Aim: to find the pressure at which the volume per atom of WMoO6 (P4/mmm) reaches 13.442 Å³, within 0.040 Å³. Method: vdW-DF-cx calculations in SIESTA. The available settings are limited to 0, 4, 8 and 16 GPa, and each run uses one of these.

An initial run at 0 GPa returns 13.892 Å³. The current result is too high. It is known that pressure lowers the volume per atom, so the search moves to 4 GPa, where the value is 13.665 Å³. The last two runs, joined by a straight line, place the target at about 7.9 GPa. At 8 GPa, the nearest setting available, the result is 13.455 Å³. The result agrees with the target of 13.442 Å³ to within the tolerance, so the search is complete after three runs.